**Comparing films that contain molybdenum against a target density of states near the Fermi level**

The question is which of 10 films that contain molybdenum has a density of states near the Fermi level of 0.69 states/eV per atom, within 0.02 states/eV per atom. To answer it, the density of states near the Fermi level is calculated with r2SCAN in VASP, one candidate after the other.

The table lists the mean nearest-neighbour distance of each candidate, taken from earlier calculations.

| candidate | crystal structure | film | mean nearest-neighbour distance (Å) |
|---|---|---|---|
| Nb3MoCN2(100) | I4mm | 8.7 Å | 2.1157 |
| TaMoC2(11-20) | P-6m2 | 7.4 Å | 2.1105 |
| Ti3MoN2(100) | Imm2 | 8.3 Å | 2.0222 |
| Mo2SiC(100) | Pmn2_1 | 7.5 Å | 2.1228 |
| Pd8Mo(110) | I4/mmm | 17.4 Å | 2.6925 |
| MoB2(10-11) | P6/mmm | 10.2 Å | 1.9005 |
| Al4RuMo(100) | Cmmm | 6.8 Å | 2.5991 |
| MoSiC2(11-20) | R3m | 9.3 Å | 1.8943 |
| Ta2WMo2(010) | Fmmm | 6.9 Å | 2.7214 |
| TaMo2(100) | Fmmm | 6.3 Å | 2.5893 |

Among films that contain molybdenum, a larger mean nearest-neighbour distance mostly goes with a higher density of states near the Fermi level, according to earlier results. The search uses this to choose the next candidate.

First in line is Al4RuMo(100), with a calculated value of 0.72 states/eV per atom. To bring the value down, the search moves to a smaller mean nearest-neighbour distance. With 2.5893 Å, TaMo2(100) is chosen, and it gives 1.23 states/eV per atom. The result for TaMo2(100) moved away from the target, against the rule of thumb, so the mean nearest-neighbour distance does not account for everything. The search goes on. Since the value is too high, we turn to MoSiC2(11-20), with a smaller mean nearest-neighbour distance of 1.8943 Å. The result is 0.42 states/eV per atom. A linear estimate from the last two results places the target near a mean nearest-neighbour distance of 2.1260 Å. The closest remaining candidate is Mo2SiC(100) (2.1228 Å), which yields 0.69 states/eV per atom. This crystal meets the target within the tolerance, which ends the search after four runs.